We determine at what biaxial strain in the (010) plane the strain normal to the plane of TiSi (Cmmm) comes to 1.07 % within a tolerance of 0.20 %. The calculations are carried out with PBEsol in GPAW 26.7.0. Runs are available at -1, -0.5, +0.5 and +1 % and at no other setting.

A first calculation at −1 % gives a value of 1.41 %. As the current result is too high and a crystal that is stretched in a plane usually gets thinner across it, the search continues on the side this indicates, with +0.5 %. That run gives −0.67 %. The target lies between the results at −1 % and +0.5 %, so the next run is made at −0.5 %, between these two settings. It gives 0.64 %. The search ends without a setting that satisfies the tolerance. Settings −1 % and −0.5 % are neighbours and their results enclose the target of 1.07 %, yet both miss it by more than allowed. Interpolating linearly between them places the target near −0.78 %, while the closest actual result, 1.41 %, belongs to −1 %.